Screening crystals of space group P-4m2 that contain selenium by lattice parameter a

Among 9 crystals of space group P-4m2 that contain selenium, we look for a lattice parameter a of 3.572 Å, within 0.020 Å. Calculations with rev-vdW-DF2 in VASP 6.6.1 test the candidates one after another.

Each candidate comes with a known mean atomic mass:

```
candidate    mean atomic mass (u)
CrTl2Ni3Se4                 95.27
FeCoSe2                     68.18
ZnHgSe2                    105.98
ZnFeSe2                     69.79
Zn3CrTl2Se4                 97.28
CrTl2Fe3Se4                 94.42
CrFeSe2                     66.45
FeNiSe2                     68.12
Pb2SeO                     127.34
```

Among crystals of space group P-4m2 that contain selenium, a higher mean atomic mass mostly goes with a larger lattice parameter a. Earlier results show this. We use it to pick the next candidate.

The search begins with ZnHgSe2. It gives 4.183 Å. That is too high. So a crystal with a lower mean atomic mass comes next: ZnFeSe2, whose mean atomic mass is 69.79 u. It gives 3.967 Å. The value is above the target. Next is CrFeSe2, with a lower mean atomic mass of 66.45 u. It gives 3.583 Å. The result matches 3.572 Å within the tolerance. The search among the crystals stops here.